Finding a crystal with a set effective hole mass among crystals that contain beryllium

The question is which of 11 crystals that contain beryllium has an effective hole mass of 0.582 mₑ, within 0.010 mₑ. I answer it by calculating the candidates one after another with HSE06 in VASP.

I start from earlier calculations, which give the band gap for every candidate:

| candidate | band gap (eV) |
|---|---|
| ZnBeTeSe (I-4m2) | 2.487 |
| ZnBeS2 (Pmc2_1) | 4.360 |
| ZnBeGaCuS4 (I-4) | 3.297 |
| Be2SiSnSb3As (P1) | 0.627 |
| MgBeCd2Te4 (P3m1) | 2.071 |
| Be2GaCuS4 (I-42m) | 3.421 |
| BeGeAs2 (I-42d) | 1.318 |
| Be4Te3Se (P-4m2) | 2.605 |
| NaBeBi (P6_3/mmc) | 1.287 |
| Be2SiSnSbAs3 (P1) | 0.923 |
| BeSe (NiAs type) | 1.082 |

Earlier results for crystals that contain beryllium indicate that the effective hole mass tends to be larger when the band gap is larger, so I chose candidates with this in mind. Starting with Be2SiSnSbAs3, I get 0.185 mₑ for the effective hole mass. The value is below the target. I therefore chose ZnBeS2, with its larger band gap of 4.360 eV, and got 0.581 mₑ. This crystal meets the target of 0.582 mₑ, and I stopped the search here.